At what biaxial strain in the (0001) plane does the volume per atom of Si5Ge3Sn2 (R3m) reach 24.120 Å³, to within 0.040 Å³? We answer this with MACE-MPA-0 calculations in MACE. Since calculations could be done at -0.75, 0, +0.75 and +1.5 % only, the question must be answered among these values.

Starting at +1.5 %, we find 24.366 Å³. With the value too high, the relevant fact is that stretching a crystal usually gives it more volume. Accordingly the next run uses +0.75 %, giving 24.119 Å³.

We have thus reached 24.120 Å³ within the tolerance, and the search finishes here. If we interpolate between the runs, we find that precisely 24.120 Å³ corresponds to about +0.753 %.